# Setting the density of Cu3Au (Cu3Au type) by variation of biaxial strain in the (001) plane

For Cu3Au (Cu3Au type), the biaxial strain in the (001) plane is varied until the density comes to 12.078 g/cm³ within 0.010 g/cm³. Method: r2SCAN, program: GPAW. Only the settings -1.6, -0.8, 0, +0.8 and +1.6 % are available for calculation.

Run 1, at +0.8 %: 12.136 g/cm³. Result so far: too high. It is known that stretching a crystal usually lowers its density. Accordingly, +1.6 % was run next and gave 12.083 g/cm³. At +1.6 %, 12.083 g/cm³ lies within the tolerance. The search ends after two runs.